We search for the pressure that brings the maximum zone-centre phonon frequency without LO shift of RuMo (WC type) to 144.15 cm⁻¹ ± 1.00 cm⁻¹. All runs use r2SCAN in the unnamed plane-wave code. Runs are possible only at 0, 2.5, 5 and 7.5 GPa.

First run: 0 GPa, giving 141.19 cm⁻¹. The starting setting was at the edge of the range, and its value is too low. So the search can only move one way. Next is 2.5 GPa, with a result of 148.54 cm⁻¹. The results for 0 GPa and 2.5 GPa lie on either side of 144.15 cm⁻¹. The two settings are neighbours, and both results miss the tolerance. 0 GPa is the closest, with 141.19 cm⁻¹. A straight line between the results reaches the target at roughly 1.0 GPa.